Here the question is which of 11 crystals that contain titanium gives a formation energy of -0.84 eV/atom. A deviation of 0.07 eV/atom is allowed. The formation energy is calculated candidate by candidate, using PBEsol in VASP 6.6.1.

The mean nearest-neighbour distance of every candidate is known from earlier calculations. Here they are.

| candidate | mean nearest-neighbour distance (Å) |
|---|---|
| Ti2TaNi2Si3 (Pm) | 2.39 |
| Hf2Ti2VN5 (I4/mmm) | 2.07 |
| TiTa2 (P-3m1) | 2.79 |
| TiNbV2S8 (Pm) | 2.28 |
| TiCrCuS4 (Imma) | 2.27 |
| SrSc2TiO6 (Imm2) | 1.97 |
| TiPdSi (half-Heusler) | 2.52 |
| TiW3 (R-3m) | 2.72 |
| TiCdBi2 (R3m) | 2.85 |
| Ti2Ta2NbRu5 (P4/mmm) | 2.66 |
| TiNbCu (P4/nmm) | 2.66 |

Among crystals that contain titanium, a larger mean nearest-neighbour distance mostly goes with a higher formation energy. Earlier results show this. We use it to pick the next candidate.

Start with SrSc2TiO6. The calculation gives -3.31 eV/atom.

The value is too low. The next crystal, TiW3, has a larger mean nearest-neighbour distance: 2.72 Å. It gives -0.07 eV/atom.

A linear estimate points to a mean nearest-neighbour distance of roughly 2.54 Å. Of the remaining crystals, TiPdSi is closest, with 2.52 Å. The calculation gives -0.70 eV/atom.

A straight line through the last two results puts the target at a mean nearest-neighbour distance of about 2.48 Å. Among the crystals left, Ti2TaNi2Si3 comes nearest, at 2.39 Å. It gives -0.46 eV/atom.

Against the rule of thumb, Ti2TaNi2Si3 moved the result away from the target. The mean nearest-neighbour distance is not the only factor. The search continues. Since the result lies above the target, the next candidate should have a smaller mean nearest-neighbour distance. The crystal TiNbV2S8, with 2.28 Å, gives -0.88 eV/atom.

That is close enough to -0.84 eV/atom. So this crystal is the answer. It took five runs.